This entry determines the share of O replaced by Si at which the maximum gap near the Fermi level of Ta2O5 (Pmmn) reaches 1.35 eV, within 0.04 eV, using PBEsol calculations in the unnamed plane-wave code. Calculations are available only at the following settings: 0, 2.5, 5 and 10 %.

A first calculation at 10 % returns 0.24 eV. Too low a value at the very first setting, which lies at one end of the range, leaves settings on one side only. Of these, 2.5 % is tried next and gives 1.38 eV. The search is complete after two runs, since the result lies within the tolerance.